Among 12 films with (001) faces, we are looking for one with an ionisation energy of 10.06 eV, within 0.20 eV. We compute the ionisation energy for one crystal after another, using HSE06@PBE in GPAW 26.7.0. The geometry of each crystal comes from an earlier relaxation with r2SCAN.

From earlier calculations, we already know the band gap of each candidate:

```
candidate      crystal structure                     film  band gap (eV)
YNbO4(001)                  P2/c                    7.9 Å           5.62
Sr2PdO3(001)                Immm                   19.1 Å           1.95
Li4PH(001)                I4_1/a                    6.0 Å           2.29
NaMgSb(001)               P4/nmm                    7.6 Å           1.80
In2O3(001)                  C2/m                   19.8 Å           2.30
MgF2(001)                   Pa-3                    9.9 Å           7.93
ZrHfO4(001)              P-42_1m                   19.3 Å           5.43
CsGaS2(001)                 C2/c                    8.3 Å           3.76
PbF2(001)                   Pnma                    7.6 Å           5.71
Na2Be2O3(001)             P2_1/c                   12.3 Å           4.59
SrSnTe2(001)                   –  13 Å, Sn at the surface           1.08
NaBrO3(001)                P2_13                   13.3 Å           6.20
```

We can use a trend from earlier results: among films with (001) faces, the band gap and the ionisation energy mostly rise together. So when the ionisation energy should be higher, we pick a candidate whose band gap is larger.

The first candidate is In2O3(001), which gives 7.79 eV.

As the result falls short of the target, Na2Be2O3(001), with a larger band gap of 4.59 eV, is calculated next and gives 5.96 eV.

Na2Be2O3(001) doesn't follow the rule of thumb, since its result lies further from the target. So there is more to it than the band gap. With the value below the target, NaBrO3(001) is tried next for its larger band gap of 6.20 eV. The result is 7.91 eV.

With the value below the target, MgF2(001) is tried next for its larger band gap of 7.93 eV. The result is 10.06 eV.

This is the crystal we were looking for, so the search ends here.